## The biaxial strain in the (0001) plane required for a given mean nearest-neighbour distance of AlGa5N6 (P3m1)

This entry determines the biaxial strain in the (0001) plane at which AlGa5N6 (P3m1) attains a mean nearest-neighbour distance of 1.9190 Å, within a tolerance of 0.0020 Å. The calculations use PBEsol and were run in VASP. Only the settings -2.4, -1.2, 0, +1.2 and +2.4 % are accessible to calculation.

Starting at -2.4 %, one obtains 1.9067 Å.

The value obtained so far is too low. Since stretching a crystal usually moves its atoms apart, the next run is made at -1.2 %, which gives 1.9184 Å.

This result agrees with the target of 1.9190 Å within the tolerance, and the search ends after two runs.